Locating a wanted band gap among crystals of three elements

Which of 14 crystals of three elements has a band gap of 4.596 eV, within 0.200 eV? The band gap is calculated with r2SCAN+D3(BJ) in GPAW 26.7.0, one candidate at a time. Before these calculations, the structures were relaxed with r2SCAN. The mean atomic mass of each candidate is already known and is listed below.

| candidate | structure | mean atomic mass (u) |
|---|---|---|
| InAgSe2 | I4_1/amd | 95.16 |
| Ag3Au3Sn2 | P-6m2 | 143.99 |
| Al5As2P3 | C2 | 37.77 |
| Zn3HgTe4 | P3m1 | 113.39 |
| CdHgS2 | P4/mmm | 94.28 |
| SrAl2Bi2 | P6_3/mmc | 111.91 |
| AlGa2P3 | P3m1 | 43.23 |
| Li6SbAs | P4/nmm | 29.79 |
| Na2SiO3 | Cmc2_1 | 20.34 |
| Ga2AsP | R3m | 61.34 |
| KClF4 | I4/mcm | 25.09 |
| K4ZnAs2 | R-3m | 53.09 |
| Na6ZnS4 | P6_3mc | 30.14 |
| CaCuP | P6_3/mmc | 44.87 |

Since earlier results for crystals of three elements show that those with a higher mean atomic mass mostly have a smaller band gap, the mean atomic mass of each candidate offered a guide to where its band gap would lie.

For the first candidate, KClF4, the calculated band gap is 4.018 eV. This is too low, so a crystal with a lower mean atomic mass is next: Na2SiO3, whose mean atomic mass is 20.34 u. It gives 4.681 eV. This is the crystal sought, since its result meets the target of 4.596 eV.